Which of 12 crystals that contain cadmium has a mean nearest-neighbour distance of 2.486 Å, within 0.020 Å? To answer this, the mean nearest-neighbour distance is calculated candidate by candidate at the r2SCAN level using GPAW. The mean atomic mass, already known for every candidate, is listed below.

\begin{tabular}{lrr}
\hline
candidate & structure & mean atomic mass (u) \\
\hline
Cd2Si & antifluorite & 84.30 \\
ZnCd2Br4F2 & Immm & 71.98 \\
MgCdSe2 & R-3m & 73.66 \\
Li2CdGe & P-6m2 & 49.73 \\
CdCu2SiTe4 & Ama2 & 97.25 \\
HfCdMoO6 & P312 & 53.65 \\
Cd2Ge2Te2SeS & Pmm2 & 92.04 \\
Mg2CdN2 & P-3m1 & 37.81 \\
RbScCdN2 & P-4m2 & 54.17 \\
CdO & CsCl type & 64.20 \\
CaZn10Cd & P6/mmm & 67.19 \\
TiCd & CsCl type & 80.14 \\
\hline
\end{tabular}

Earlier results for crystals that contain cadmium indicate that those with a higher mean atomic mass mostly also have a larger mean nearest-neighbour distance, and this trend guides the choice of candidates.

1. We begin with CdCu2SiTe4, for which the mean nearest-neighbour distance is 2.594 Å.
2. The result is above the target, so Cd2Ge2Te2SeS, with a lower mean atomic mass of 92.04 u, is calculated next and gives 2.660 Å.
3. Cd2Ge2Te2SeS does not follow the expected trend, as its result lies further from the target. Evidently the mean atomic mass is not decisive on its own, and further candidates are calculated. With the value too high, a lower mean atomic mass is sought, and Cd2Si (84.30 u) is selected. It returns 2.776 Å.
4. The result for Cd2Si moved away from the target, contrary to the rule of thumb, indicating that the mean atomic mass alone does not determine the outcome. The search therefore continues. Since the result lies above the target, the next candidate should have a lower mean atomic mass. The choice is CdO (64.20 u), giving 2.501 Å.

This crystal therefore meets the criterion of 2.486 Å, and the search concludes after four runs.